Calculations with PET-OMat-S, carried out in UPET, are used to find the pressure that brings the density of Fe2Ni (I4/mmm) to 8.488 g/cm³, within 0.010 g/cm³. The data cover the settings 0, 1.5, 3 and 4.5 GPa and no others.

The search begins at 3 GPa, with a result of 8.419 g/cm³. Given that pressure raises the density, and that the present result is too low, the search continues with 4.5 GPa. The value there is 8.494 g/cm³. With that, the result lies within the tolerance, and the search stops after two runs. By interpolation, the setting for exactly 8.488 g/cm³ is about 4.38 GPa.